Question: which strain along [110] under uniaxial stress gives NaF (rock salt) a uniaxial stress of 1.25 GPa, to within 0.10 GPa? Runs with SIESTA at the vdW-DF-cx level settle it. The possible settings are -2, -1, +1 and +2 %, and no others.

The run at +1 % comes first and gives 0.63 GPa.

With the value too low and given that more stretching needs more tensile stress, the search continues at +2 %: 1.32 GPa.

The target, 1.25 GPa, is met within tolerance, and the search ends.

Exactly 1.25 GPa would follow at roughly +1.90 %, interpolated between runs.